Calculations with HSE12 in the unnamed plane-wave code are made, candidate by candidate, to find which of 15 crystals of two elements reaches a density of 10.291 g/cm³ within 0.500 g/cm³. For every candidate, the mean atomic mass is available in advance, as listed here.

| candidate | structure | mean atomic mass (u) |
|---|---|---|
| AuSn | NiAs type | 157.84 |
| AuPd2 | fluorite | 136.60 |
| PtRu | P4/nmm | 148.07 |
| Au5Sn | R32 | 183.93 |
| Re3Sn | Pm-3n | 169.34 |
| Ta2N | P-31m | 125.30 |
| FeSi2 | P4/mmm | 37.34 |
| MgSe | rock salt | 51.64 |
| Y2O3 | P-3m1 | 45.16 |
| Ru8W | I4/mmm | 110.27 |
| Zr3Sn | Pm-3n | 98.10 |
| Ni8W | I4/mmm | 72.60 |
| Rh2B | Pnnm | 72.21 |
| TeSe3 | R-3c | 91.13 |
| AlCu7 | I4/mmm | 58.98 |

The choice is guided by earlier results for crystals of two elements, in which a higher mean atomic mass mostly came with a higher density.

Calculation of the first candidate, PtRu, yields 17.468 g/cm³.

A lower mean atomic mass is sought because the last value is too high. The candidate Ni8W (72.60 u) is taken and gives 11.121 g/cm³.

By linear estimate, the target corresponds to a mean atomic mass of about 62.73 u. The next candidate is therefore AlCu7, whose mean atomic mass is 58.98 u. It gives 8.009 g/cm³.

A linear estimate from the last two results places the target at a mean atomic mass near 68.97 u. The closest remaining candidate is Rh2B, at 72.21 u, which yields 10.303 g/cm³.

The crystal sought is thereby found, and no further candidates are examined.